Searching point defects in crystals that contain germanium for a given substitution energy

Among 10 point defects in crystals that contain germanium, one is sought whose substitution energy is 0.4 eV, within 0.1 eV. Each candidate is calculated in turn, using PET-OMAD-S in UPET 0.3.1.

Below, the change in volume per atom of each candidate is given. All values stem from earlier calculations.

| candidate | crystal structure | defect | change in volume (%) |
|---|---|---|---|
| Ni6Pt2Si3Ge | Pm | As-doped, cell of 24 atoms | 1.9 |
| Si3Ge2C | P3m1 | N-doped, +2.25% biaxial strain in the (0001) plane, cell of 24 atoms | 0.1 |
| Si5Ge7Sn2 | R3m | Al-doped, cell of 42 atoms | 0.4 |
| Si3Ge5 | Cm | As-doped, cell of 32 atoms | 0.8 |
| Si3Ge | P2/m | P-doped, cell of 32 atoms | -0.4 |
| AlGeP | P3m1 | Pb-doped, cell of 24 atoms | 2.7 |
| NiPt3Si3Ge | Pm | Ga-doped, cell of 32 atoms | 0.3 |
| Si3Ge6Sn | R3m | Ga-doped, cell of 30 atoms | -0.1 |
| Ba3Al3SiGe2 | R32 | Zn-doped, cell of 36 atoms | 0.8 |
| Si2GeN4 | R3m | Al-doped, cell of 28 atoms | 0.2 |

Earlier work on point defects in crystals that contain germanium gives a rule. A larger change in volume per atom mostly means a higher substitution energy. The search follows this rule.

The first candidate is As-doped Ni6Pt2Si3Ge. Its substitution energy comes out as 1.5 eV.

Since this is too high, As-doped Si3Ge5 is chosen next. Its change in volume per atom, 0.8 %, is smaller. It gives 0.4 eV.

This is the crystal that was looked for. The search ends here.